A crystal with a set substitution energy among point defects in crystals that contain scandium

The aim is to find, among 12 point defects in crystals that contain scandium, one with a substitution energy of 1.4 eV, within 0.3 eV. Candidates are calculated one by one with PBE in the unnamed code.

Earlier calculations give the change in volume per atom of each candidate:

| candidate | crystal structure | defect | change in volume (%) |
|---|---|---|---|
| ScGaO3 | Cm | Cd-doped, cell of 30 atoms | 2.14 |
| ScN | P6_3/mmc | O-doped, cell of 32 atoms | −0.28 |
| YSc2InN4 | I-4m2 | C-doped, cell of 32 atoms | 0.69 |
| YScInN3 | Imm2 | Sn-doped, cell of 54 atoms | −0.05 |
| ScGaInSb3 | I4mm | Zr-doped, cell of 30 atoms | 1.02 |
| ScAlGa2N4 | P-42m | Ge-doped, cell of 32 atoms | 1.34 |
| Sc3GaO6 | R-3 | Zr-doped, cell of 40 atoms | 0.93 |
| ScAlGa4N6 | Cm | C-doped, cell of 36 atoms | 0.74 |
| ScHf3Al12 | P4mm | Ga-doped, cell of 32 atoms | −0.05 |
| ScAlO3 | R32 | P-doped, cell of 40 atoms | 5.20 |
| ScAlIn2N4 | P2/m | Sn-doped, −1% biaxial strain in the (001) plane, cell of 32 atoms | 0.66 |
| La3ScGe3 | P-6m2 | Ti-doped, cell of 28 atoms | −1.07 |

The choice draws on earlier results for point defects in crystals that contain scandium: there, a larger change in volume per atom usually comes with a higher substitution energy. The search starts with Zr-doped ScGaInSb3, which gives −0.5 eV. The value falls short of the target, which points to a larger change in volume per atom. Cd-doped ScGaO3, with 2.14 %, gives 7.4 eV. The last two results, joined by a straight line, place the target at a change in volume per atom of about 1.29 %. Ge-doped ScAlGa2N4, at 1.34 %, is nearest and gives 3.7 eV. The search ends without a match. The results so far and the rule that guided the search indicate that the wanted crystal should have a change in volume per atom between 1.02 % and 1.34 %, but no untried candidate falls in that range. The closest result was that of Zr-doped ScGaInSb3, at −0.5 eV.